The biaxial strain in the (001) plane at which BaSrZrTiO6 (Pmm2) reaches the wanted minimum direct gap

In this part we want to find the biaxial strain in the (001) plane at which the minimum direct gap of BaSrZrTiO6 (Pmm2) reaches 4.061 eV, within 0.020 eV. To answer this we ran calculations with HSEsol in the unnamed code. All crystal structures come from an earlier relaxation with r2SCAN. Our choice was restricted to the settings we could actually run, which were 0, +1.5, +3 and +4.5 %.

At 0 %, the result is 4.330 eV.

The value from the first run, at the extreme setting, was too high. With only one direction left to go, we moved on to +3 %. This run gave 4.059 eV.

We stopped here, since this result is within the tolerance. In total the search took two runs.

Between the runs we made, exactly 4.061 eV should be reached near +2.98 %.